Finding the biaxial strain in the (0001) plane that gives SnSeS (P3m1) a chosen minimum direct gap

The target is a minimum direct gap of 0.440 eV for SnSeS (P3m1), with a tolerance of 0.040 eV. Runs with LDA in Elk are made at different values of the biaxial strain in the (0001) plane until it is met. The geometries used here come from an earlier relaxation with PBE+D3(BJ). Calculations are available only at -2.4, -1.2, 0, +1.2 and +2.4 %.

The search begins at 0 %, which yields 0.999 eV. The result lies above the target. A single run gives no direction, so the next run is at −2.4 %. This yields 1.206 eV. The last step went the wrong way. The next run is therefore at +1.2 %, on the other side. It gives 0.715 eV. A linear estimate from the last two results points to about +3.2 %. The closest setting that can be used is +2.4 %. It yields 0.450 eV. The target of 0.440 eV is thus met within the tolerance. The search ends after four runs.